The goal is an electron affinity of 3.94 eV for Pb2O3 (Cmcm), within 0.02 eV. We change the thickness of a film with (010) faces and calculate the electron affinity with vdW-DF2, using SIESTA. The structures used here come from an earlier relaxation with PBEsol, which is another method. Only the settings 5.5, 11.1, 16.6 and 22.2 Å can be used for the runs.

First we calculate at 16.6 Å. This gives 4.25 eV. The result is above the target. To find the direction, we run at 5.5 Å. This gives 3.94 eV. This is within the tolerance, so the search ends.